### Selecting among gold vacancies in crystals that contain tin by their defect formation energies

Using MACE at the MACE-MPA-0 level, I search 8 gold vacancies in crystals that contain tin for a defect formation energy of 1.153 eV, with a tolerance of 0.040 eV, calculating one candidate at a time.

I start from the maximum shift of a host atom values of the candidates, known from earlier calculations and collected in the following table.

| candidate | crystal structure | defect | max. shift of a host atom (Å) |
|---|---|---|---|
| CuAu5Sn6 | P-3m1 | Au vacancy (site 3 of 3), cell of 35 atoms | 0.1 |
| AuSn | NiAs type | Au vacancy, cell of 31 atoms | 0.2 |
| MnAuSn | half-Heusler | Au vacancy, cell of 23 atoms | 0.3 |
| YAuSn | half-Heusler | Au vacancy, cell of 23 atoms | 0.2 |
| Li4Au2SiSn | R3m | Au vacancy (11-fold site), cell of 31 atoms | 0.2 |
| Ni4CuAuSn2 | R-3m | Au vacancy, cell of 31 atoms | 0.1 |
| Ni2AuSn | Heusler | Au vacancy, cell of 31 atoms | 0.1 |
| AuSn4 | C2/c | Au vacancy, cell of 29 atoms | 0.3 |

Among gold vacancies in crystals that contain tin, a larger maximum shift of a host atom has mostly gone with a higher defect formation energy in earlier results, and I rely on this to choose among the candidates.

A first calculation for the Au vacancy in Ni2AuSn yields 0.837 eV. Since the value is too low, the next candidate should have a larger maximum shift of a host atom. I take the Au vacancy in AuSn (0.2 Å), which yields 0.547 eV. With the Au vacancy in AuSn, the value moved away from the target. Evidently the maximum shift of a host atom is not the only factor at play. With the result below the target, I move to the Au vacancy in MnAuSn, whose maximum shift of a host atom of 0.3 Å is larger. The calculation gives 1.168 eV. This crystal is the one sought, as its value is close enough to 1.153 eV to meet the tolerance.